## Candidates with a given ionisation energy from films that contain oxygen

The target is an ionisation energy of 8.802 eV, with a tolerance of 0.200 eV, among 16 films that contain oxygen. Each candidate is calculated in turn with r2SCAN in VASP. For the crystal structures, a prior relaxation with PBEsol was used. Listed below is the band gap of the candidates, as found in earlier calculations.

| candidate | crystal structure | film | band gap (eV) |
|---|---|---|---|
| NbNO(010) | P2_1/c | 7.5 Å | 1.104 |
| CdO(110) | zinc blende | 9.0 Å | 0.745 |
| Zr3Hf2O10(001) | – | 8 Å, Hf at the surface | 3.742 |
| Lu2Si2O7(110) | C2/m | 15.8 Å | 4.839 |
| SiO2(100) | P4_12_12 | 7.6 Å | 6.365 |
| La2Si3N4O3(100) | P-42_1m | 7.8 Å | 2.094 |
| Bi2SeO2(101) | I4/mmm | 11.1 Å | 1.750 |
| Na2O(111) | antifluorite | 19.2 Å | 2.097 |
| La2MgHfO6(11-20) | – | 11 Å, O at the surface | 4.319 |
| LaYO3(010) | P2_1/m | 7.5 Å | 3.405 |
| MnWO4(001) | P2/c | 7.5 Å | 1.316 |
| In2O3(001) | C2/c | 10.6 Å | 1.824 |
| MgGaInO4(11-20) | R3m | 8.4 Å | 2.317 |
| Ba2CuP2O8(001) | – | 13 Å, O at the surface | 1.357 |
| HfO2(100) | – | 12 Å, O at the surface | 4.562 |
| GeO2(100) | P4_32_12 | 10.0 Å | 3.740 |

Guided by earlier results for films that contain oxygen, the search assumes that a larger band gap mostly means a higher ionisation energy. The search begins with CdO(110), which gives 5.834 eV. Since the value is below the target, a candidate with a larger band gap is chosen: GeO2(100), at 3.740 eV. Its result is 8.749 eV. This crystal is the one that was looked for, found after two runs.